**Volume per atom of In5As4P (I-4) as a function of strain along [100] under uniaxial stress**

Calculations with PBE+D3(BJ) in VASP 6.6.1 are used to determine the strain along [100] under uniaxial stress at which In5As4P (I-4) has a volume per atom of 27.767 Å³, within 0.010 Å³. Because the runs were restricted to -3, -2, -1 and 0 %, intermediate settings are not considered here.

A first calculation is made at -3 % and gives 27.686 Å³.
Given that stretching a crystal usually gives it more volume, and that the present value is too low, the setting -2 % follows. Its result is 27.773 Å³.
Since the target of 27.767 Å³ is met within the tolerance, the search stops here.
Between the runs, interpolation gives about -2.07 % as the setting for exactly 27.767 Å³.